### Finding the share of Zr replaced by Hf that gives ZrO2 (P2_1/c) a target lattice parameter c

At which share of Zr replaced by Hf does the lattice parameter c of ZrO2 (P2_1/c) reach 5.297 Å, within 0.003 Å? Calculations with PBEsol in VASP answer this. Calculations are available only at the following settings: 0, 25, 50, 75 and 100 %.

At 100 %, the result is 5.246 Å. Starting at an extreme setting gave a value below the target. The remaining candidates therefore all lie on one side, and 50 % is tried next. The result is 5.270 Å. The last step did not go far enough. At 25 % the result is 5.283 Å. The last step went the right way but not far enough, so 0 % comes next. It gives 5.297 Å. With this value inside the tolerance, no further runs are needed.